## Search for the strain along [11-20] under uniaxial stress that yields a target transverse strain in YCo5 (P6/mmm)

For YCo5 (P6/mmm), the strain along [11-20] under uniaxial stress yielding a transverse strain of -0.36 % to within 0.07 % is sought. SevenNet-0 calculations with SevenNet are used for this purpose. Runs could be performed at -2, -1, +1 and +2 % only.

An initial run at +2 % yields -0.67 %. The value obtained so far was too low. Since a crystal that is stretched in one direction usually shrinks across it, the search was moved to +1 %, where -0.34 % was obtained. The result falls within the tolerance, and the search was terminated at this point. Interpolation between the runs places a value of exactly -0.36 % at about +1.06 %.